# Finding a wanted minimum direct gap among crystals that contain oxygen

Calculations with G0W0@HSE06 in VASP are run on 9 crystals that contain oxygen, one after the other, until one has a minimum direct gap of 4.53 eV within 0.10 eV. Before these calculations, all structures had been relaxed with PBEsol.

The table below gives the known mean atomic mass for each candidate.

| candidate | mean atomic mass (u) |
|---|---|
| GeO2 (P4_12_12) | 34.9 |
| Ba3ZrTi2O9 (P-3m1) | 49.5 |
| KTlO (C2/m) | 86.5 |
| SiO2 (P4_12_12) | 20.0 |
| CrBiO3 (R3c) | 61.8 |
| Ca3ZrTi2O9 (P-3m1) | 30.1 |
| ScCrO3 (R3c) | 29.0 |
| Zr2N2O (I4/mmm) | 45.3 |
| ZrWMoO8 (Cm) | 45.4 |

The choice is guided by earlier results for crystals that contain oxygen. In these, the minimum direct gap is mostly smaller where the mean atomic mass is higher.

The first candidate is CrBiO3. Its minimum direct gap comes out at 3.88 eV. The result falls short of the target. We move to Ba3ZrTi2O9, with a lower mean atomic mass of 49.5 u, and get 4.18 eV. The linear estimate for the mean atomic mass is about 35.1 u. GeO2 comes closest among the remaining candidates, at 34.9 u. Result: 6.97 eV. Drawing a straight line through the last two results gives a mean atomic mass near 47.7 u. Next is ZrWMoO8, with 45.4 u. It gives 5.06 eV. Result: none found. The search rule and the data collected place the mean atomic mass of the wanted crystal between 45.4 u and 49.5 u. Every candidate not yet tried lies outside this range. The closest value was Ba3ZrTi2O9's, at 4.18 eV.